Runs with SevenNet-0 in SevenNet determine the pressure at which AlCo (CsCl type) has a change in volume per atom of -6.34 %, within 0.30 %. Only the settings 5, 10, 15 and 20 GPa are available for this search.

The first run, at 10 GPa, gives -4.58 %. The result lies above the target. A second run at 15 GPa shows the direction and gives -6.43 %. This result is close enough to -6.34 %, and the search ends after two runs. Exactly -6.34 % would follow at about 14.76 GPa, by interpolation between the runs.